The band gap of 16 crystals that contain zinc is calculated one candidate at a time, with PBEsol in SIESTA, until one reaches 3.542 eV within 0.100 eV. The crystal structures had been relaxed with HSE06 before these calculations. Known mean atomic mass of the candidates:

```
candidate    structure  mean atomic mass (u)
ZnAg2SiTe4         I-4                   102
ZnCN2            I-42d                    26
ZnCu2GeS4         Aem2                    49
Mg3ZnC4N8           C2                    19
MgZn3C4N8           C2                    24
LaZnPO          P4/nmm                    63
MgZn3Se4            Cc                    67
ZnCu2GeS4        I-42m                    49
ZnSiN2          Pna2_1                    30
Zn4CdTeSe4         R3m                    82
MgZn2CdS4        I-42m                    49
MgZnSe2          I-42d                    62
MgZnC2N4    I2_12_12_1                    21
Zn2GaAgSe4       I-42m                    78
Zn4CdSe3S2         R3m                    67
ZnTe            P6_422                    96
```

The choice is guided by earlier results for crystals that contain zinc: a higher mean atomic mass usually comes with a smaller band gap.

Mg3ZnC4N8 is calculated first and gives 3.942 eV. The value lies above the target, so ZnCN2 is chosen for its higher mean atomic mass, 26 u. It yields 3.757 eV. Drawing a straight line through the two most recent results points to a mean atomic mass of roughly 34 u. Among the candidates left, ZnSiN2 lies closest, at 30 u, and its calculation returned 3.601 eV. This meets the target within the tolerance, so the search ends here with this crystal.